The task was to find the number of layers at which the electron affinity of CdCl2 (R-3m) reached 4.618 eV, within 0.030 eV. This was answered with calculations using LDA in GPAW. Before these calculations, the structures were relaxed with r2SCAN+D3(BJ). Only the settings 1, 2, 3 and 5 layers were accessible to the calculations.

The search began with a run at 5 layers and a result of 4.832 eV.

The opening run sat at one end of the range of settings, and its result was too high. That left settings on one side only, and the run at 3 layers that followed gave 4.730 eV.

Going further in the same direction, we ran the calculation at 2 layers and obtained 4.601 eV.

With this result inside the tolerance, the search was complete after three runs.